Using PET-OMAD-S in UPET 0.3.1, we determined the biaxial strain in the (0001) plane required for the density of CuAuSn2 (R3) to equal 9.88 g/cm³ within 0.02 g/cm³. Runs are available at -1, 0, +1 and +2 % and at no other settings.

The first run was performed at 0 % and gave 10.11 g/cm³.

It is known that stretching a crystal usually lowers its density. With the current value too high, the search moved to +2 %, where the result was 9.87 g/cm³.

With this value inside the tolerance, the search was concluded.

Interpolating the results, a value of exactly 9.88 g/cm³ would be expected at approximately +1.92 %.